**Finding the share of Cu replaced by Al at which Cu (fcc) reaches a target lattice parameter a**

Which share of Cu replaced by Al gives Cu (fcc) a lattice parameter a of 4.006 Å, within 0.020 Å? Runs with PBEsol in VASP 6.6.1 are carried out until this is settled. Only the settings 0, 25, 75 and 100 % can be used in the calculations.

At 25 %, the calculation yields 3.636 Å. Too low so far. To find out which way the value moves, we try 0 % and obtain 3.568 Å. This is further from the target than before. A run on the opposite side, at 75 %, yields 3.893 Å.

The result approached the target but did not reach it. The next run, at 100 %, gives 4.018 Å. This agrees with the target of 4.006 Å within the tolerance, which concludes the search after four runs. An interpolation between the runs places the exact value of 4.006 Å at about 97.6 %.